It is to be found which of 9 crystals of space group P4_2/mnm reaches a bulk modulus of 115.63 GPa to within 6.00 GPa. For this, PBE calculations in VASP are run on one candidate at a time. Values of formation energy from earlier calculations are given below for each candidate.

<table>
<tr><th>candidate</th><th>formation energy (eV/atom)</th></tr>
<tr><td>Rb3PtO2</td><td>-0.927</td></tr>
<tr><td>Li3AgO3</td><td>-1.359</td></tr>
<tr><td>TiO2</td><td>-3.040</td></tr>
<tr><td>ZnO</td><td>-1.414</td></tr>
<tr><td>GeO2</td><td>-1.613</td></tr>
<tr><td>HfO2</td><td>-3.546</td></tr>
<tr><td>SnO2</td><td>-1.643</td></tr>
<tr><td>ZrO2</td><td>-3.415</td></tr>
<tr><td>SiO2</td><td>-2.617</td></tr>
</table>

The selection is guided by a trend seen in earlier results for crystals of space group P4_2/mnm: where the formation energy is higher, the bulk modulus is mostly lower.

1. A first calculation was made for Rb3PtO2, giving 27.06 GPa.
2. The value is too low. The search moves to a lower formation energy. For GeO2, with -1.613 eV/atom, the result is 201.91 GPa.
3. A straight line through the last two results puts the target at a formation energy of about -1.274 eV/atom. Of the remaining candidates, Li3AgO3 comes nearest (-1.359 eV/atom), and it gave 73.83 GPa.
4. A linear estimate from the last two results places the target near a formation energy of -1.442 eV/atom. The closest remaining candidate is ZnO, at -1.414 eV/atom, for which 119.78 GPa was obtained.

This is the crystal that was looked for, and no further candidates are examined. In total, four runs were required.